**Finding the biaxial strain in the (100) plane at which Al2Ga2InSb5 (Imm2) reaches a given density**

The question is at which biaxial strain in the (100) plane the density of Al2Ga2InSb5 (Imm2) reaches 4.85 g/cm³, within 0.01 g/cm³. I answered it with PBE+D3(BJ) calculations in SIESTA 5.4.2. Runs are possible only at -2, -1, 0, +1 and +2 %.

The first run, at -1 %, gives 5.05 g/cm³.

The value so far is too high. Since stretching a crystal usually lowers its density, the next run was +1 %, which gave 4.92 g/cm³.

The last two runs give a linear estimate of about +2.1 %. The next run is at +2 %, the nearest setting, and gives 4.85 g/cm³.

That is within the tolerance of the target, so the search ends here.

The table lists every run from the steps above, in order.

| strain (%) | density (g/cm³) |
|---|---|
| -1 | 5.05 |
| 1 | 4.92 |
| 2 | 4.85 |